**Share of Nb replaced by Ag as a control on the density of states near the Fermi level of Nb (bcc)**

Which share of Nb replaced by Ag gives Nb (bcc) a density of states near the Fermi level of 0.526 states/eV per atom, within 0.060 states/eV per atom, is the question here, and calculations with PBEsol in VASP settle it. We restrict the runs to 0, 25, 75 and 100 %, and no intermediate settings are computed.

At 100 %, the first calculation yields 0.274 states/eV per atom.
The initial run, at the extreme setting, undershoots. Since nothing lies further out, the search continues inward with 25 %, which returns 0.979 states/eV per atom.
The linear estimate from the last two runs points to about 73 %. We run the nearest available setting, 75 %, and obtain 0.511 states/eV per atom.
With this result inside the tolerance, the search concludes.